The task is to find the pressure at which SrTiO3 (cubic perovskite) has a lattice parameter a of 3.879 Å, within 0.002 Å. For this, calculations are made with PET-MAD-S 1.6+D3(BJ) in UPET. Calculations can be run only at the following settings: 0, 2, 4 and 6 GPa.

At 0 GPa, the first run gives 3.893 Å.

So far the result is too high. It is known that pressure usually shortens the lattice parameters. Accordingly, 2 GPa is tried next, and 3.879 Å is obtained. This is within the tolerance, so the search is complete.